## Identification of a crystal with a specified density among crystals of two elements

The objective was a density of 13.586 g/cm³, within 0.300 g/cm³, from one of 11 crystals of two elements. Candidates were calculated one after another in VASP with LDA.

The candidates and their known mean atomic mass were as follows.

```
candidate    structure  mean atomic mass (u)
NbCu           WC type                    78
Fe4C             Pm-3m                    47
La3Si2          P4/mbm                    95
SrO        zinc blende                    52
ZnNi         CsCl type                    62
Ta3Mo5           Im-3m                   128
Ag3Sb       Cu3Au type                   111
TiS          NiAs type                    40
Ni2Pt             Cmmm                   104
TlAg            P4/mmm                   156
Al3Os2          I4/mmm                    92
```

For crystals of two elements, earlier results indicated that the density was mostly higher where the mean atomic mass was higher. The search made use of this.

A first calculation for NbCu returned 8.992 g/cm³.

With the result too low, the search moved to a higher mean atomic mass: Ta3Mo5 (128 u), which gave 13.391 g/cm³.

This crystal matched the requirement, and the search ended after two runs.